## Searching crystals of space group I-42m for a wanted minimum direct gap

Here we search 10 crystals of space group I-42m for one whose minimum direct gap comes to 3.50 eV within 0.06 eV. Calculations with evGW0@PBEsol in VASP are run for one candidate at a time. Before these calculations, the structures had been relaxed with another method, r2SCAN.

The mean atomic mass is already known for every candidate and is listed in the table below.

```
candidate  mean atomic mass (u)
ZnGa2SnN4                 47.45
Be2AlCuS4                 29.60
Be2GaCuS4                 34.94
Be2InCuS4                 40.58
ZnGa2GeN4                 41.69
BeCd3S4                   59.31
HfZnGa2N4                 54.92
MgCd3S4                   61.22
ZnCd3S4                   66.36
ZnGa2SiN4                 36.12
```

Earlier results for crystals of space group I-42m show that those with a higher mean atomic mass mostly have a smaller minimum direct gap. We used this to guide our choice of candidates.

We begin the search with BeCd3S4 and obtain a minimum direct gap of 2.75 eV. The result is below the target. Following the rule of thumb, we turn to a lower mean atomic mass and try ZnGa2GeN4 (41.69 u), which gives 3.13 eV. That is too low. The next candidate should have a lower mean atomic mass, so we choose Be2GaCuS4, with 34.94 u, and obtain 3.54 eV. This crystal is therefore the one we set out to find, with 3.50 eV as the target, and no further candidates needed checking.